**In search of the right biaxial strain in the (0001) plane: the mean nearest-neighbour distance of Zn2Cd3HgSe6 (P3m1)**

For Zn2Cd3HgSe6 (P3m1), I searched for the biaxial strain in the (0001) plane that sets its mean nearest-neighbour distance to 2.558 Å, within 0.001 Å, using PET-MAD-S 1.6+D3(BJ) in UPET. Only the following settings could be computed: -0.75, 0, +0.75 and +1.5 %.

At 0 %, the result is 2.545 Å. So far the value was too low. It is well established that stretching a crystal usually moves its atoms apart, so the next setting to try was +0.75 %, and it gave 2.551 Å. Drawing a straight line through the last two results, I expect the target near +1.62 %. I ran the closest available setting, +1.5 %, and got 2.557 Å. This is within the tolerance, so the search is over.